## Crystals that contain zinc with a target maximum atomic spin moment: a computational search

We search 9 crystals that contain zinc for a maximum atomic spin moment of 2.5 μB, allowing a tolerance of 0.2 μB. Each candidate is treated individually with VASP at the PBE+U level. The volume per atom of each candidate, known from earlier calculations, is listed below.

```
candidate    structure  volume per atom (Å³)
Gd3ZnGaS7         P6_3                  21.9
ZnCdFe4O8         Pmmn                  11.9
EuZn8Cd3      I4_1/amd                  18.7
V8ZnCo3O16          C2                  11.2
Sr2Zn2CoF10       C2/m                  13.3
V2ZnPb2O8         Cmce                  15.8
Gd2Zn6Si3        P-62m                  17.8
YZnCr3O8          P3m1                  12.0
Gd2Zn9Co3         Cmcm                  16.0
```

The choice of the next candidate is informed by earlier results for crystals that contain zinc, in which the maximum atomic spin moment tends to be larger where the volume per atom is larger. The search starts with Sr2Zn2CoF10, which gives 2.8 μB. This result is too high, so a crystal with a smaller volume per atom is chosen next: YZnCr3O8, with a volume per atom of 12.0 Å³. It gives 2.6 μB. This identifies the crystal sought, and no further candidates need to be examined.